### Searching over the biaxial strain in the (001) plane for a chosen band gap of BeSO4 (I-4)

The question is at which biaxial strain in the (001) plane the band gap of BeSO4 (I-4) reaches 7.058 eV, within 0.006 eV. I answered it with calculations using LDA in VASP. As for the grid, it covers -2.4, -1.2, 0, +1.2 and +2.4 % and nothing in between, since no other settings could be run.

A first run at -1.2 % yields 7.086 eV. To see which way to go from a value that is too high, a second run at +1.2 % is needed. It gives 7.022 eV. A straight line through the last two runs reaches the target at about -0.1 %. The nearest available setting is 0 %, which gives 7.055 eV. With that, the target is met within tolerance and no further runs are needed.